### ZrHfSn2Se8 (single layer): reaching a target work function by varying the biaxial strain in its plane

At which biaxial strain in its plane does the work function of ZrHfSn2Se8 (single layer) reach 5.903 eV, within 0.020 eV? We answer this with calculations using PBEsol in VASP. Settings in between cannot be run. The allowed settings are -1.5, 0, +1.5 and +3 %.

The first setting tried is +3 %. It yields 5.988 eV. The first run was made at an extreme setting. Its result was too high. That leaves only the settings on one side. The next choice is +1.5 %, which gives 5.907 eV. The tolerance is met. The search took two runs in total.